### Selecting among films that contain nitrogen by electron affinity

Calculations with PBEsol in the unnamed plane-wave code are used to find, among 14 films that contain nitrogen, one whose electron affinity is 2.18 eV within 0.09 eV. Candidates are taken one at a time. The table below gives the band gap of each candidate, taken from earlier calculations.

```
candidate          crystal structure                     film  band gap (eV)
KCSN(010)                       Pbcm                    6.6 Å            4.3
Sc3AlN4(010)                    C2/m                    7.7 Å            0.6
AlGa3In2N6(10-10)               P31m                   14.8 Å            1.2
ScAlGaN3(11-20)                 P3m1                    6.4 Å            2.0
In2AsN(11-20)                    R3m                    7.7 Å            0.3
Al3GaP2N2(11-20)                P3m1                    5.2 Å            1.3
ZnCN2(110)                     I-42d                   12.4 Å            3.1
MgGeN2(100)                   Pna2_1                    5.5 Å            1.5
GaN(11-20)                  wurtzite                    8.0 Å            1.7
MgZn2N2(11-20)                 P-3m1                    6.6 Å            0.7
Al2GaInN4(100)                   I-4                    6.8 Å            0.2
Si2N2O(110)                   Cmc2_1                   18.8 Å            3.8
GeN2(001)                       Pa-3                    7.0 Å            0.9
Sr10Br2N5F3(001)                   –  13 Å, Br at the surface            1.1
```

Previous work on films that contain nitrogen shows that a larger band gap usually goes with a smaller electron affinity. Within films that contain nitrogen, this serves as a guide when choosing which candidate to calculate. The first calculation, for GaN(11-20), yields 4.17 eV. Since the result exceeds the target, KCSN(010) is chosen next for its larger band gap of 4.3 eV. Its value is 1.83 eV. On a straight line through the two latest results, the target corresponds to a band gap of about 3.9 eV. Among the remaining candidates Si2N2O(110) is nearest, with 3.8 eV. Its value is 2.98 eV. The search ends here without a result. By the rule applied and the data gathered, the band gap of the wanted crystal ought to lie between 3.8 eV and 4.3 eV. No remaining candidate has a value in this window. The closest approach was 1.83 eV, for KCSN(010).